Goal: among 10 crystals that contain niobium, find one with a density of 7.4 g/cm³ (tolerance 0.1 g/cm³). Each candidate is calculated separately in the chgnet package at the CHGNet 0.3.0+D3(BJ) level.

Candidates with their known mean atomic mass:

```
candidate           mean atomic mass (u)
NbF5 (I4/m)                           31
KNbO3 (P4mm)                          36
LiNbO3 (R-3)                          30
Lu2NbVO8 (C2)                         52
LaNbSi2O8 (I-4m2)                     35
Ca2ScNbO6 (I4/m)                      31
Nb2O5 (Cmcm)                          38
LuNbO4 (C2/c)                         55
Sr2NbAlO6 (P4/mmm)                    39
NbN (I4_1md)                          53
```

Among crystals that contain niobium, a higher mean atomic mass mostly goes with a higher density, according to earlier results. The choice follows this.

First candidate: LuNbO4, with a density of 7.7 g/cm³.

Since the value is too high, a crystal with a lower mean atomic mass is chosen next. This is NbN, with 53 u, and it gives 8.2 g/cm³.

For NbN the value went the wrong way. The mean atomic mass alone does not decide the outcome. To bring the value down, Lu2NbVO8 is chosen (mean atomic mass 52 u, lower). Result: 7.4 g/cm³.

Match found. The search ends with this crystal.